### Finding the pressure that gives CsSb2Se6 (Fd-3m) a target lattice parameter a

We search for the pressure at which the lattice parameter a of CsSb2Se6 (Fd-3m) reaches 12.8529 Å within 0.0300 Å, computing each run with CHGNet 0.3.0 in the chgnet package. The setup permits runs at 0, 1.5, 3 and 4.5 GPa. No intermediate or further settings enter the calculation.

The first run, at 0 GPa, gives 13.4804 Å. So far the value is too high. We know that pressure usually shortens the lattice parameters. The next run therefore uses 1.5 GPa and returns 13.2175 Å. From a linear estimate through the last two points, the target lies at about 3.6 GPa. At the nearest setting, 3 GPa, we find 13.0040 Å. The last two runs define a line that meets the target at roughly 4.1 GPa. We take the nearest setting, 4.5 GPa, and get 12.8699 Å. That meets the tolerance, so no further run is needed.

The table below lists all runs described above, in the order in which we make them.

```
pressure (GPa)    a (Å)
0               13.4804
1.5             13.2175
3               13.0040
4.5             12.8699
```